Target: a lattice parameter a of 2.5011 Å ± 0.0700 Å for Si (P6_3/mmc). The setting varied is share of Si replaced by C, and each run is an r2SCAN calculation in VASP. The available settings are limited to 0, 25, 50, 75 and 100 %.

The search begins at 50 %, which yields 3.0745 Å.
Being too high, the first result leaves the direction open. A second run at 75 % returns 2.8283 Å.
The last step went in the right direction but not far enough, so the next run is at 100 %, further on. It gives 2.5053 Å.
That lies close enough to 2.5011 Å, and the search stops after three runs.